Which of these 16 crystals that contain niobium comes to a minimum direct gap of 3.8 eV, within 0.1 eV? Each is calculated in turn with revTPSS using VASP. Each crystal structure had been relaxed with r2SCAN beforehand. Below, the mean atomic mass is listed for each candidate. These values are already known.

| candidate | mean atomic mass (u) |
|---|---|
| NbFeSb (half-Heusler) | 90.17 |
| NbAlO4 (I-4m2) | 30.65 |
| K2TaNbO6 (Amm2) | 44.80 |
| TaNbAl2O8 (Cm) | 37.98 |
| ScNbPb2O6 (Pmm2) | 64.83 |
| LuNbPb2O6 (P4/mmm) | 77.83 |
| AgNbO3 (R-3) | 49.75 |
| YNbSiGeO8 (I-4m2) | 34.21 |
| Sc2TaNbO8 (P2) | 40.98 |
| Ba3SrNb2O9 (P6_3/mmc) | 55.29 |
| BaScNbPbO6 (R3) | 57.84 |
| BaCaScNbO6 (R3) | 41.13 |
| Rb3NbO8 (I-42m) | 39.78 |
| BaSrScNbO6 (R3) | 45.88 |
| Ba3Nb2PbO9 (P6_3/mmc) | 63.27 |
| NbAlSiGeO8 (I-4m2) | 29.05 |

The choice of candidate follows a pattern seen earlier for crystals that contain niobium. Where the mean atomic mass is higher, the minimum direct gap is mostly smaller.

For LuNbPb2O6, calculated first, the result is 0.8 eV.

The result is below the target. We turn to NbAlSiGeO8, whose mean atomic mass is lower at 29.05 u, and obtain 3.8 eV.

The search stops here, since this crystal meets the requirement. It took two runs.